## Finding a target formation energy among crystals that contain barium

We search among 12 crystals that contain barium for one with a formation energy of -0.6136 eV/atom. A difference of 0.0900 eV/atom is allowed. Each candidate is calculated in turn with r2SCAN in VASP.

Below is the volume per atom of each candidate, as found in earlier calculations.

| candidate | structure | volume per atom (Å³) |
|---|---|---|
| BaSnB2O6 | R-3 | 13.02 |
| Ba3Ga2O6 | I4/mmm | 15.48 |
| BaCu2As2 | I4/mmm | 20.79 |
| BaSrZrHfO6 | F-43m | 14.37 |
| Ba3CaNb2O9 | P6_3/mmc | 15.59 |
| Ba2Ti3PbO9 | P-3m1 | 12.59 |
| BaTa2Al2Pb3O12 | I4mm | 12.40 |
| Ba2LaAu3O7 | Pmmm | 16.38 |
| BaSrHfSnO6 | P2/m | 13.95 |
| Ba2ZrPbO6 | Fm-3m | 15.29 |
| BaMg2Sb2 | P-3m1 | 32.72 |
| BaSrPb2O6 | P4/mmm | 15.55 |

The volume per atom helps us here. In earlier results for crystals that contain barium, crystals with a larger volume per atom mostly also had a higher formation energy.

The search begins with Ba3CaNb2O9, which gives -3.2724 eV/atom.

Too low. We need a larger volume per atom, so we take BaCu2As2 (20.79 Å³). It gives -0.6234 eV/atom.

The result for BaCu2As2, -0.6234 eV/atom, lies within the tolerance. We stop after two runs.